For GeSe (single layer), the biaxial strain in its plane was varied to bring the ionisation energy to 4.16 eV, within 0.02 eV. Each run was a PBEsol calculation in VASP 6.6.1. Runs were possible only at the settings -0.8, 0, +0.8 and +1.6 %, so the calculations were limited to these values.

The search began at 0 %, with a result of 4.31 eV.
The value was above the target. Since one run could not show the direction, a second run was made at +1.6 %, which gave 4.56 eV.
A linear estimate based on the last two runs gave about −0.96 %. The run at the nearest available setting, −0.8 %, gave 4.17 eV.
This met the target of 4.16 eV within the tolerance, so the search was complete.

Every calculation mentioned so far is shown in the table below, listed in the order in which it was run.

```
strain (%),ionisation energy (eV)
0,4.31
1.6,4.56
-0.8,4.17
```